The task is to find which of 9 crystals of space group I4_1md comes to an effective electron mass of 0.969 mₑ, allowing 0.050 mₑ. The candidates are calculated with r2SCAN in VASP, one at a time. The following table shows the minimum direct gap of the candidates, which is known from earlier calculations.

| candidate | minimum direct gap (eV) |
|---|---|
| SnSiO4 | 3.26 |
| LuAgSeS | 2.23 |
| HfSiO4 | 3.96 |
| In2TeS2 | 2.05 |
| Ba2O3 | 3.55 |
| Ga2TeS2 | 2.59 |
| TaN | 1.04 |
| NaLuSeS | 2.31 |
| Al2TeS2 | 3.27 |

The choice of candidates was guided by a trend seen in earlier results for crystals of space group I4_1md: those with a larger minimum direct gap mostly have a larger effective electron mass.

Starting with HfSiO4, the effective electron mass comes out as 1.429 mₑ. This is too high, so the next candidate has a smaller minimum direct gap: SnSiO4, with 3.26 eV. It gives 0.302 mₑ. A linear estimate points to a minimum direct gap of about 3.67 eV. Among the remaining crystals, Ba2O3 is closest (3.55 eV). For it, 1.374 mₑ is found. The last two results give a straight line. The target lies at a minimum direct gap of about 3.44 eV. Of the candidates left, Al2TeS2 is closest (3.27 eV). It gives 0.499 mₑ. At this point the search has to end. The results so far, read together with the rule we followed, point to a minimum direct gap somewhere between 3.27 eV and 3.55 eV, but there is no candidate left to try in that interval. Of the four runs, the one for Ba2O3 came nearest, giving 1.374 mₑ.